The lattice parameter b of CoRu3Si4 (Pm) is to be brought to 2.946 Å, within 0.002 Å, by varying the pressure. Each run is a PET-OMat-S calculation in UPET. Only the settings 0, 2, 4 and 6 GPa are available for runs.

First run: 0 GPa, giving 2.961 Å. 2 GPa is chosen next, because the value is too high and pressure usually shortens the lattice parameters. It gives 2.947 Å. This matches the target of 2.946 Å within the tolerance, so the search ends after two runs.